A target ionisation energy sought across films that contain potassium

Calculations with HSE06@PBE in GPAW are used to find, among 13 films that contain potassium, one whose ionisation energy equals 6.5 eV within 0.1 eV. One candidate is calculated at a time. Structural relaxation was carried out separately, with PBE, before the properties were computed.

The band gap of each candidate is known from earlier calculations and is listed below.

```
candidate,crystal structure,film,band gap (eV)
KBiO3(11-20),R-3c,6.0 Å,1.267
KSClO3(001),–,"7 Å, S at the surface",3.578
Rb2K3F5(001),–,"14 Å, Rb at the surface",6.549
KCaCO3F(11-20),P-6m2,5.2 Å,5.525
KNaSe(100),Pnma,8.1 Å,2.473
KI(001),rock salt,14.4 Å,4.801
RbKS(111),–,"9 Å, K at the surface",2.756
KMgSb(100),P4/nmm,9.7 Å,1.510
CsKF2(110),P4/mmm,11.7 Å,6.277
KBr(001),rock salt,13.4 Å,5.194
K2NaAlAs2(010),Ibam,7.6 Å,1.166
KMgAs(100),P4/nmm,9.2 Å,1.514
K2NaCl3(110),I4/mmm,12.4 Å,6.080
```

Earlier results for films that contain potassium show that those with a larger band gap mostly have a higher ionisation energy. This guides the choice of the next candidate. The search starts with RbKS(111), which gives 4.0 eV. This result is too low. A crystal with a larger band gap is therefore next. This is KCaCO3F(11-20), with a band gap of 5.525 eV. It gives 7.0 eV. A straight line through the last two results puts the target at a band gap of about 5.064 eV. Of the remaining candidates, KBr(001) comes nearest (5.194 eV) and gives 6.5 eV. This value lies within the tolerance, which identifies the crystal sought. The search stops after three runs.